**Target effective electron mass: a search among crystals that contain indium**

Which of 11 crystals that contain indium has an effective electron mass of 0.38 mₑ, within 0.01 mₑ? The effective electron mass is calculated for one candidate at a time, with RPBE in GPAW. The input structures had been relaxed with PBE first.

The following table gives the band gap of each candidate. All values come from earlier calculations.

```
candidate       structure  band gap (eV)
Ga2In4AsP5             Pm            0.5
AlInO3                R32            2.4
Ga3In4BN8              Pm            0.4
Al2In4AsP5             Pm            0.9
LiInS2                R3m            0.8
Li2In2SiGe3O12         P1            2.8
YScAlInN4              Cm            1.5
CsInTeSe             Fmmm            1.6
YAl2InO6               R3            3.3
Sc3InO6                Cm            3.6
AlGaInP3               Cm            1.6
```

Earlier results for crystals that contain indium show a trend. Those with a larger band gap mostly have a larger effective electron mass. This guides the choice of the next candidate.

The first candidate is Al2In4AsP5. Its effective electron mass comes out as 0.10 mₑ. The result is below the target. AlInO3 has a larger band gap (2.4 eV) and is tried next. It gives 0.26 mₑ. By a straight line through the last two points, the target lies at a band gap of about 3.5 eV. The next pick is Sc3InO6 (3.6 eV), which gives 0.64 mₑ. Linear estimate: band gap about 2.8 eV. Closest left: Li2In2SiGe3O12, at 2.8 eV. Value: 0.38 mₑ. The target was 0.38 mₑ. This crystal meets it. No further candidates are needed.